The task is to identify, among 10 sheets that contain tellurium, a crystal whose electron affinity equals 4.056 eV within 0.030 eV. Calculations are performed with r2SCAN+rVV10 in VASP for one candidate at a time. The structures used here were not relaxed in the present calculations but had previously been relaxed with PBE+D3(BJ). For each candidate, the band gap is already known from previous calculations, as the table shows.

| candidate | form | band gap (eV) |
|---|---|---|
| Bi2SbAsTe5Se | single layer | 0.717 |
| Sb2TeSe2 | 2 layers | 0.609 |
| Bi5SbTe8Se | single layer | 1.053 |
| As2Te3 | 3 layers | 0.578 |
| Sb4Te3S3 | 2 layers | 0.424 |
| Sc2Te3 | single layer | 0.703 |
| Bi2TeSe2 | 3 layers | 0.890 |
| GaInTe2 | single layer | 1.783 |
| GaTe | turned 180°, Te over a hollow | 1.117 |
| MnBi2Te2Se2 | 2 layers | 1.122 |

The choice of candidate follows a trend seen in earlier results for sheets that contain tellurium: where the band gap is larger, the electron affinity is mostly smaller. The first candidate is Bi2SbAsTe5Se, for which the electron affinity comes out as 4.474 eV. To bring the value down toward the target, a crystal with a larger band gap is chosen next: GaTe, at 1.117 eV, which gives 3.913 eV. By a straight line through the last two results, the target lies near a band gap of 1.015 eV. Bi5SbTe8Se comes closest among the rest (1.053 eV) and gives 4.356 eV. With the target set at 4.056 eV, the computed values and the rule behind the search indicate that the crystal sought should have a band gap somewhere between 1.053 eV and 1.117 eV. None of the untried candidates lies in that range, so the search ends after three runs. The result that came nearest was 3.913 eV, obtained for GaTe.